Among 17 crystals that contain cobalt, one with a density of 15.8 g/cm³ (within 0.3 g/cm³) is sought. Candidates are calculated one after the other with PBE in Quantum ESPRESSO 7.5. The known values of mean atomic mass for all candidates are given in the following table.

| candidate | mean atomic mass (u) |
|---|---|
| MnCo (C2/m) | 56.9 |
| NbAlCo2 (P4/mmm) | 59.4 |
| CoNiPt2 (Pmm2) | 126.9 |
| CoH4BrClO2 (Cm) | 23.4 |
| Al6Co3Ni2Ag (P-3m1) | 47.0 |
| MnCo9PdPt (P3m1) | 73.9 |
| TiCoGe (P-62m) | 59.8 |
| Co6Pd (C2/m) | 65.7 |
| CoNi2Pd (R3m) | 70.7 |
| MnCo6O8 (R-3m) | 35.8 |
| CrCoO4 (Cmcm) | 29.2 |
| La4CoPdO8 (C2/m) | 60.6 |
| Al3CoRu2 (P-3m1) | 57.0 |
| InCoO3 (P6_3/mmc) | 44.4 |
| CoRuSi4 (P4/mmm) | 45.4 |
| Na5CoSO2 (P4/mmm) | 26.4 |
| V2MnCoBi2 (R3m) | 105.6 |

The choice was guided by a trend seen in earlier results for crystals that contain cobalt: a higher mean atomic mass mostly comes with a higher density. The first candidate is Na5CoSO2, for which a density of 2.3 g/cm³ is obtained. As the result is below the target, CoNiPt2 was chosen next for its higher mean atomic mass (126.9 u). This gives 15.6 g/cm³. The search therefore stops here, since this is the crystal that was sought.